The task is to bring the band gap of Ga2In2Se3S (P3m1) to 0.423 eV, within 0.040 eV, by changing the biaxial strain in the (0001) plane. Each run is an r2SCAN+D3(BJ) calculation in GPAW 26.7.0. We did not relax the structures again. They had been relaxed with PBE+D3(BJ) before. We can only run the calculation at -2, -1, 0, +1 and +2 %. No other settings are available.

We begin with 0 % and obtain 0.771 eV. This lies above the target. A second run at -1 % shows the direction. It gives 0.973 eV.

By a straight line through the last two runs, the target lies near +1.7 %. The nearest setting is +2 %. It yields 0.447 eV. The result lies within the tolerance of the target value. We stop.